This search looks for the pressure at which the minimum direct gap of SrTi2PbO6 (P4/mmm) equals 1.68 eV, to within 0.01 eV. All runs are done with revPBE in SIESTA. Only 0, 5, 10 and 20 GPa are possible as settings for the runs.

Starting at 20 GPa, the calculation gives 1.55 eV. The result of the first run, taken at an end of the available settings, is too low. This leaves the settings on one side only. With 10 GPa, the calculation gives 1.62 eV. A linear estimate from the last two runs points to about 1.4 GPa. The closest setting on offer is 0 GPa. It gives 1.68 eV. That meets the target within the tolerance, so the search finishes with three runs.